The goal is a volume per atom of 40.0 Å³ for CsAuBr3 (I4/mmm), give or take 0.4 Å³. The question is what share of Br replaced by I gets there. We use PBE calculations in VASP to find out. Runs were possible at a fixed set of settings only. These were 0, 33.3, 50, 83.3 and 100 %.

At 83.3 %, the calculation gives 43.7 Å³. The result is above the target. We need a second point to learn the direction. At 33.3 %, we get 39.8 Å³. This is close enough to the target of 40.0 Å³. The search stops after two runs.